## Pressure as a route to a target volume per atom in ZrC (rock salt)

The pressure is varied until the volume per atom of ZrC (rock salt) comes to 12.63 Å³, within 0.01 Å³. The runs use PBEsol in VASP. Only 0, 1.5, 3 and 6 GPa are possible as settings for the runs.

The first setting is 0 GPa, and it gives 12.74 Å³. The current result is too high, and pressure lowers the volume per atom. The search therefore continues with 1.5 GPa, which gives 12.66 Å³. The value moved toward the target without reaching it. The next run is further along, at 3 GPa, and gives 12.59 Å³. The search ends without a match. Between 1.5 GPa and 3 GPa, two adjacent settings, the result passes 12.63 Å³, yet neither lands within the tolerance. 1.5 GPa comes closest, giving 12.66 Å³. Interpolating linearly between them gives a setting of about 2.1 GPa.